Using VASP with PBEsol, we vary the strain along [100] under uniaxial stress for MnCoPt2 (Pmmm) until its volume per atom comes to 13.24 Å³, within 0.01 Å³. Calculations can be done at -3.6, -2.4, -1.2 and 0 % only, which sets the resolution of the answer.

At 0 %, the first result is 13.32 Å³. The current result is too high, and stretching a crystal usually gives it more volume. The search accordingly continues with -2.4 % and obtains 13.15 Å³.

A straight line through the last two runs reaches the target at about -1.1 %. The nearest available setting is -1.2 %, which gives 13.24 Å³. This is within the tolerance, so the search stops here.